For ScTaO4 (Pc), the pressure is adjusted until the mean nearest-neighbour distance comes to 1.991 Å, within 0.001 Å. The mean nearest-neighbour distance is calculated with PBEsol in VASP. Runs are available only at 0, 3, 6 and 12 GPa.

Run one is at 0 GPa and gives 1.998 Å. So far the result is too high. Because pressure usually brings the atoms closer together, the search moved to 3 GPa. That run gave 1.995 Å.

From a straight line through the last two runs, the target lies at about 7.0 GPa. At 6 GPa, the nearest setting, the result is 1.991 Å. This is within the tolerance of the target, so the search stops.